Here I look among 13 crystals that contain phosphorus for one with an isotopically pure lattice thermal conductivity at 300 K of 6 W/(m K) within 1 W/(m K), calculating each candidate in turn with PBEsol in the unnamed plane-wave code.

I use the known mean atomic mass of the candidates, given in the following table.

```
candidate	mean atomic mass (u)
Ga6SbAs3P2 (P3m1)	68.90
CdGeP2 (I-42d)	61.75
AlIn5As2P4 (P3m1)	72.90
AlIn2SbP2 (P3m1)	73.39
Al2Ga2InP5 (Imm2)	46.31
Zn2PN3 (Cmc2_1)	33.96
AlGa5As2P4 (P3m1)	54.11
Al2Ga2SbP3 (Amm2)	51.01
CdPbP2 (I-42d)	95.39
GaIn5AsP5 (Pmm2)	72.80
Al5GaP6 (P3m1)	32.54
Ga3As2P (I-4m2)	65.00
Ga2InSb2P (P3m1)	88.13
```

Earlier results for crystals that contain phosphorus show that those with a higher mean atomic mass mostly have a lower isotopically pure lattice thermal conductivity at 300 K. I use this to choose the next candidate.

I begin with AlGa5As2P4 and get an isotopically pure lattice thermal conductivity at 300 K of 24 W/(m K). To bring the value down I need a higher mean atomic mass, so I calculate Ga2InSb2P (88.13 u) and find 6 W/(m K). That matches the target of 6 W/(m K) within the tolerance, so I stop here.